This entry looks for a Young's modulus of 106.0 GPa, to within 10.0 GPa, among 11 crystals that contain carbon, calculating one candidate at a time with PET-OMAD-S in UPET. Volumes per atom for each candidate, from earlier calculations:

| candidate | structure | volume per atom (Å³) |
|---|---|---|
| Ta2PC | P6_3/mmc | 13.25 |
| TiTaNbCN2 | Pm | 11.10 |
| Ta3InC | Pm-3m | 15.81 |
| VC | rock salt | 8.72 |
| TaVC2 | P-6m2 | 9.81 |
| Ge7C | P-43m | 19.63 |
| Zr2Ti2CN3 | R3m | 10.74 |
| Sc2Pb2P2C | P-6m2 | 21.62 |
| GeC | zinc blende | 11.89 |
| GeSn3C2 | P3m1 | 19.56 |
| Sc3InC | Pm-3m | 18.25 |

Earlier results for crystals that contain carbon show that those with a larger volume per atom mostly have a lower Young's modulus. This guides the choice among the candidates. For Ta3InC, the first candidate, the calculated Young's modulus is 157.5 GPa. Too high. Next is GeSn3C2, which has a larger volume per atom (19.56 Å³), giving 97.8 GPa. That matches the target within tolerance, and the search ends with this crystal.